### A crystal with a chosen minimum direct gap among crystals that contain selenium

The task in this entry is to find, among 13 crystals that contain selenium, one whose minimum direct gap is 3.089 eV within 0.070 eV. Each candidate is calculated separately with HSE06 in VASP. Before these calculations I relaxed the crystal structures with a different method, PBE+D3(BJ). Known beforehand is the mean atomic mass of each candidate. It is listed here.

\begin{tabular}{lr}
\hline
candidate & mean atomic mass (u) \\
\hline
WSeS (P6\_3mc) & 98.29 \\
ZrHfSn3Se5S5 (P3m1) & 78.73 \\
W2Se3S (Cm) & 106.11 \\
Bi2Se2S (R-3m) & 121.59 \\
Al2SeS (P6\_3mc) & 41.25 \\
Sn2SeS3 (P3m1) & 68.76 \\
Bi4TeSe4O (Cm) & 129.54 \\
Bi2TeSe2 (C2/m) & 140.70 \\
WMoSe3S (Cm) & 91.46 \\
SbAsTeSe2 (R3m) & 96.44 \\
W3MoTe3Se5 (Pm) & 118.76 \\
Bi2Sb2Te5Se (Cm) & 137.85 \\
Sn2SeS3 (Cm) & 68.76 \\
\hline
\end{tabular}

I choose candidates with the help of earlier results for crystals that contain selenium: in these, the mean atomic mass and the minimum direct gap mostly move in opposite directions, so a higher mean atomic mass points to a smaller minimum direct gap.

I start with Sn2SeS3 (P3m1) and obtain 1.785 eV.

Since the result lies below the target, I choose a candidate with a lower mean atomic mass. It is Al2SeS (41.25 u), and the result is 3.135 eV.

This crystal fits 3.089 eV, and it ends the search after two runs.